This section searches 10 crystals that contain carbon for a crystal with a mean nearest-neighbour distance of 1.845 Å, allowing a deviation of 0.020 Å. Calculations with PET-OMat-S in UPET are carried out for one candidate after another.

The following table gives the known mean atomic mass of every candidate.

```
candidate   structure  mean atomic mass (u)
YAg2B2C        I4/mmm                  56.4
Nb4C3            R-3m                  58.2
Mn2FeSiC       P4/mmm                  41.2
Zr3TaC4         Pm-3m                  62.8
Ta3NbC4          Cmmm                  85.5
MnCO3            R-3c                  23.0
CoCuBC           Amm2                  36.3
TaWC             P3m1                 125.6
Ti3TaNb2C6       P2/m                  48.5
Hf2Ta3C5         Immm                  96.0
```

Among crystals that contain carbon, a higher mean atomic mass has mostly gone with a larger mean nearest-neighbour distance in earlier results, and the search makes use of this.

The first calculation is made for Mn2FeSiC and yields 2.014 Å.

The result lies above the target, so the search turns to MnCO3, whose mean atomic mass of 23.0 u is lower. Its calculated value is 1.485 Å.

A straight line through the last two results places the target at a mean atomic mass of about 35.4 u. Of the remaining candidates, CoCuBC comes nearest, with 36.3 u, and it gives 1.846 Å.

This is close enough to the target of 1.845 Å, and the search among the crystals ends here.